## Identification of a crystal with the required elastic constant C44 among crystals that contain silicon

The elastic constant C44 is calculated with SevenNet-l3i5 in SevenNet for one candidate at a time, until one of 9 crystals that contain silicon gives 48.32 GPa within 3.00 GPa. From previous calculations, the volume per atom is available for each candidate. These values are given below.

```
candidate    structure  volume per atom (Å³)
Gd2MnFeSi2       P-4m2                18.286
Si7SnC8           P3m1                11.188
Zr4SiO10          R-3m                10.736
NaAlSi          P4/nmm                20.811
MgZn2SiO5       P4/nmm                10.918
LiZrSiAs        P4/nmm                17.080
ZrSiC2             R3m                13.907
HfSi2SnO8        I-4m2                10.996
Ti3Nb3Si2C4       P3m1                12.659
```

Earlier results for crystals that contain silicon show that those with a larger volume per atom mostly have a lower elastic constant C44. This is used to guide the choice of candidates. The first candidate is Ti3Nb3Si2C4, with an elastic constant C44 of 113.54 GPa. The result is too high. Gd2MnFeSi2, whose volume per atom is larger at 18.286 Å³, follows and gives 43.39 GPa. A straight line through the last two results puts the target at a volume per atom of about 17.891 Å³. LiZrSiAs comes nearest among those left (17.080 Å³) and gives 49.81 GPa. This crystal is therefore the one that was sought, and the search ends.